WP2 (C2/m): setting the density by means of pressure

The pressure is varied until the density of WP2 (C2/m) equals 9.32 g/cm³ to within 0.01 g/cm³. Each run is a calculation with PBE in CP2K 2026.2. Calculations are available only at the following settings: 0, 1.5, 3, 4.5 and 6 GPa.

At 0 GPa, the starting point, the calculation returns 9.17 g/cm³. At this stage the result is too low. It is known that pressure raises the density. The search therefore moves to 3 GPa, where the calculated value is 9.32 g/cm³. The result matches the target within the tolerance, and the workflow stops after two runs.